Among 11 crystals of space group I-42d, the one with a band gap of 3.50 eV, within 0.05 eV, was sought by calculating one candidate after another with PBEsol in VASP 6.6.1.

Earlier calculations give the mean nearest-neighbour distance of every candidate, and these values are collected in the following table.

\begin{tabular}{lr}
\hline
candidate & mean nearest-neighbour distance (Å) \\
\hline
ZnSiP2 & 2.28 \\
ZnSiSb2 & 2.60 \\
ZnCN2 & 1.42 \\
B2CS & 1.72 \\
ZnSiAs2 & 2.39 \\
CdPbAs2 & 2.66 \\
LiTlSe2 & 2.56 \\
Ga2SnTe & 2.65 \\
In2BiAs & 2.72 \\
MgGeAs2 & 2.48 \\
ZnSiBi2 & 2.69 \\
\hline
\end{tabular}

For crystals of space group I-42d, previous results indicate that the band gap is mostly smaller when the mean nearest-neighbour distance is larger, and the search made use of this.

B2CS is taken first, and its band gap comes to 1.18 eV. Since the result lies below the target, the next candidate has a smaller mean nearest-neighbour distance. It is ZnCN2, at 1.42 Å, and it gives 3.47 eV. This is the crystal that was sought, and the search ends here.